Screening crystals that contain titanium for a target formation energy

We are given 11 crystals that contain titanium and wish to find one whose formation energy lies within 0.0900 eV/atom of -3.2705 eV/atom. The formation energy is computed for a single candidate at a time, with PBEsol in CP2K 2026.2. The following table lists the mean nearest-neighbour distance of the candidates, as found in earlier calculations.

| candidate | structure | mean nearest-neighbour distance (Å) |
|---|---|---|
| ZrTi3Nb2N6 | P3m1 | 2.15 |
| TiCd | CsCl type | 2.87 |
| HfTiO4 | P-4m2 | 1.97 |
| TiAlRu2 | Heusler | 2.62 |
| CaTi2S4 | spinel | 2.51 |
| ZrTi2Pb3O9 | Pm | 2.04 |
| TiCo6Si3Ge3 | P-6m2 | 2.37 |
| Ba2TiRuO6 | Fm-3m | 2.16 |
| TiAlCo4 | F-43m | 2.42 |
| Ba2ZrTiS6 | Fm-3m | 2.61 |
| TiWC2 | Pmm2 | 2.16 |

Previous results for crystals that contain titanium suggest that a larger mean nearest-neighbour distance generally accompanies a higher formation energy. The choice of candidate is guided by this.

The first candidate is ZrTi2Pb3O9, whose formation energy comes out at -2.4461 eV/atom.

The result is above the target. The next candidate should have a smaller mean nearest-neighbour distance, and HfTiO4, at 1.97 Å, gives -3.3227 eV/atom.

This is the crystal we were looking for, so the search ends here.